This memo records a search for the biaxial strain in the (111) plane at which ZrCu (CsCl type) has a strain normal to the plane of −0.8 %, within 0.2 %, using PET-OMat-S in UPET. Only the settings -2, -1, +1 and +2 % can be run.

Starting at −1 %, the calculation gives 1.0 %. Status: too high. Because a crystal that is stretched in a plane usually gets thinner across it, the search moves to +2 %, which yields −1.8 %.

The last two runs, joined by a straight line, give an estimate of about +0.9 %. The next run is at +1 %, the nearest setting available, and gives −0.9 %. The target of −0.8 % is met within tolerance, and the search stops here.